The strain normal to the plane of CuAu (P4/mmm) as a function of biaxial strain in the (001) plane

We ask at which biaxial strain in the (001) plane the strain normal to the plane of CuAu (P4/mmm) reaches 1.21 %, within 0.10 %. LDA calculations in the unnamed plane-wave code answer this. Calculations are available only at -1, -0.5, +0.5 and +1 %.

The search begins at -0.5 %, with a result of 0.78 %.

Because a crystal that is stretched in a plane usually gets thinner across it, a result that is too low points to -1 %. That setting gives 1.52 %.

No setting meets the tolerance. The target of 1.21 % lies between the results for -1 % and -0.5 %, two neighbouring settings. The closer one is -1 %, with 1.52 %. A straight line between the two results reaches the target near -0.79 %.